For WMoS4 (single layer), find the strain along the line at right angles to a shortest lattice vector under uniaxial stress that gives a minimum optical phonon frequency of 141 cm⁻¹, to within 1 cm⁻¹. You compute each setting with PBEsol in GPAW 26.7.0. For this task, you pick your runs from 0, +1.5, +3 and +6 % and from nothing else.

At 0 %, the first calculation yields 145 cm⁻¹.

The first value is too high, and the setting behind it already lies at the edge of the range. The remaining candidates all lie on one side, and +3 % comes next. It yields 138 cm⁻¹.

Drawing a straight line through the last two results puts the target near +1.7 %. The run at +1.5 %, the nearest setting, gives 141 cm⁻¹.

This lies within the tolerance, so the search stops.